To find the number of layers that brings the band gap of AuHO2 (Pmn2_1) to 2.972 eV (tolerance 0.004 eV), we ran a series of HSE06@PBE calculations in GPAW. The crystal structures used here had previously been relaxed with rVV10. Within this study, runs can be made at 1, 2, 3 and 5 layers and at no other setting.

The first run, at 3 layers, gives 2.709 eV. To establish a direction after this too-low value, we calculated at 2 layers, obtaining 2.971 eV. The result agrees with the target of 2.972 eV within the tolerance, so the search stopped here.